**Biaxial strain in the (0001) plane as a control parameter for the band gap of Ag3AsO3 (R3c)**

At which biaxial strain in the (0001) plane does the band gap of Ag3AsO3 (R3c) reach 2.523 eV, within 0.008 eV? This section answers the question with TASK calculations in GPAW. The crystal structures used in these calculations had previously been relaxed with r2SCAN. Calculations are available only at -0.75, 0, +0.75 and +1.5 %.

The first run, at 0 %, gives 2.469 eV. The value falls short of the target, but one run alone does not reveal the direction to go. A second run at −0.75 % gives 2.433 eV.

Reversing the direction of the last step, the next run at +0.75 % gives 2.505 eV. Since the last step did not go far enough, the setting is advanced to +1.5 %, which yields 2.546 eV. Between +0.75 % and +1.5 % no further setting is available, and neither of their results lies within the tolerance of the target value. The target, 2.523 eV, would be reached at about +1.08 % on a straight line between them. The closest result is that of +0.75 %, 2.505 eV.